Target: a mean nearest-neighbour distance of 2.3970 Å ± 0.0005 Å for RuSi (P2_13). Setting varied: biaxial strain in the (110) plane. Method: PBE in VASP. Runs are available only at -0.75, 0, +0.75 and +1.5 %.

The first run, at 0 %, gives 2.3934 Å. The result so far is too low. Since stretching a crystal usually moves its atoms apart, the next run uses +1.5 %, which gives 2.3991 Å. A straight line through the last two runs reaches the target at about +0.95 %. The nearest available setting, +0.75 %, gives 2.3967 Å. The search ends at +0.75 %, where the value of 2.3967 Å is within tolerance.